The aim of this numerical experiment is to find, among 10 films with (110) faces, one whose surface energy is 1.73 J/m² within 0.04 J/m². The surface energy is calculated with PET-OMAD-S in UPET, one candidate at a time. The following table lists the mean nearest-neighbour distance of each candidate, as known from earlier calculations.

| candidate | crystal structure | film | mean nearest-neighbour distance (Å) |
|---|---|---|---|
| YInN2(110) | P4/mmm | 9.5 Å | 2.318 |
| ZnCu(110) | CsCl type | 14.7 Å | 2.507 |
| CdSiAs2(110) | I-42d | 8.5 Å | 2.408 |
| Na2BrCl(110) | P4/mmm | 14.4 Å | 2.845 |
| Cd3TeSe2(110) | Cmc2_1 | 4.3 Å | 2.599 |
| Y4HfN5(110) | I4/m | 5.3 Å | 2.209 |
| YPbPS(110) | P4/mmm | 8.6 Å | 2.800 |
| BaCl2(110) | fluorite | 7.7 Å | 3.069 |
| TaAgS3(110) | Cmcm | 13.0 Å | 2.439 |
| MgSiAs2(110) | I-42d | 4.2 Å | 2.347 |

The choice of candidate follows a trend seen in earlier results for films with (110) faces: where the mean nearest-neighbour distance is larger, the surface energy is mostly lower.

1. The calculation for Cd3TeSe2(110), the first candidate, yields 0.24 J/m².
2. To raise the value toward the target, a crystal with a smaller mean nearest-neighbour distance is chosen next: Y4HfN5(110), at 2.209 Å, which gives 1.75 J/m².

This lies within the tolerance around the target of 1.73 J/m², so this crystal is the one sought, found after two runs.